Which of 12 crystals of space group C2/m has a refractive index of 1.929, within 0.030? The refractive index is calculated with PBEsol in VASP for one candidate at a time. From earlier calculations, the band gaps of the candidates are as follows.

| candidate | band gap (eV) |
|---|---|
| Na2LiRh3O6 | 1.21 |
| Mg2SiGeO6 | 3.62 |
| La2LuAlO6 | 3.77 |
| Cs2LiGaH4F2 | 2.31 |
| Zn2GeSnO6 | 1.50 |
| Ba2BiSbO6 | 1.74 |
| Sr2BiSbO6 | 2.00 |
| CaCd2C3N6 | 2.63 |
| Y2ScAg3O6 | 2.43 |
| AlCu3Rh2O6 | 0.93 |
| Ca6As2PI3 | 1.40 |
| Ca2BiSbO6 | 2.18 |

Earlier results for crystals of space group C2/m show that those with a larger band gap mostly have a lower refractive index. This relation guides the choice among the candidates. For Sr2BiSbO6, the first candidate, the calculated refractive index is 2.263. This is too high, so a crystal with a larger band gap comes next: CaCd2C3N6, with a band gap of 2.63 eV. It gives 2.045. The value exceeds the target, so the search moves to a larger band gap, taking Mg2SiGeO6 (3.62 eV). Its result is 1.911. With this result the search is complete after three runs, and this crystal is the one sought.